For WSnTe3Se (P3m1), the pressure is sought at which the lattice parameter a equals 3.5540 Å within a tolerance of 0.0030 Å. The calculations use LDA in SIESTA 5.4.2. At settings other than 0, 1, 2 and 3 GPa, no runs could be done.

The first run, at 0 GPa, gives 3.5734 Å. The current result is too high, and pressure usually shortens the lattice parameters. This fixes the side on which the next setting is chosen. At 2 GPa the calculation gives 3.5355 Å. A straight line through the last two runs reaches the target at about 1.0 GPa. The nearest available setting is 1 GPa, which gives 3.5535 Å. The deviation from the target is now within the tolerance, and the search is concluded.